Which of 11 crystals that contain tungsten comes to a Debye temperature of 491.7 K, within 10.0 K, was determined through successive PET-OMat-S calculations in UPET, one candidate per run.

The following table lists the candidates with their previously known mean atomic masses.

```
candidate,structure,mean atomic mass (u)
W3MoSi6Ge2,C2/m,80.10
VW2MoSi8,Cmmm,61.60
Hf3Fe8W,P3m1,97.17
NbWSi2,R-3m,83.23
TiAl6W,C2/m,49.20
CrW2MoC4,Cm,70.46
CrW3CN3,Pm,82.19
TiTaCo9W,P3m1,78.59
Fe2WB4,Immm,48.40
Ta2W3CN4,P-6m2,98.15
NbVW2Si4Ge4,Pmma,76.20
```

The choice was guided by earlier results for crystals that contain tungsten, in which a higher mean atomic mass usually accompanied a lower Debye temperature.

The search begins with W3MoSi6Ge2, which gives 540.1 K. As the value is above the target, NbWSi2 is chosen next for its higher mean atomic mass of 83.23 u, and it gives 360.7 K. According to a linear estimate, the target corresponds to a mean atomic mass of about 80.94 u. The candidate closest to this among those left is CrW3CN3 (82.19 u), with a result of 526.5 K. The search ended without a match. Taken together, the results and the rule that guided the search place the sought crystal at a mean atomic mass between 82.19 u and 83.23 u, yet none of the remaining candidates falls within that interval. The closest value obtained was that of CrW3CN3, at 526.5 K.